**Dependence of the volume per atom of Sr3Nb2S7 (C2/m) on pressure**

The question addressed here is at which pressure the volume per atom of Sr3Nb2S7 (C2/m) comes to 22.529 Å³ within 0.030 Å³. Calculations with PBEsol in the unnamed code provide the answer. Runs can be carried out at 0, 0.5, 1, 1.5 and 2 GPa, and at no other setting.

The search begins at 0 GPa, where the result is 22.955 Å³.
Physical reasoning fixes the next step. The present value is too high, and pressure lowers the volume per atom, so the search continues with 0.5 GPa, giving 22.812 Å³.
A linear estimate from the last two results places the target near 1.49 GPa. The closest setting available, 1.5 GPa, yields 22.535 Å³.
This value lies within the tolerance of the target, so the search stops here.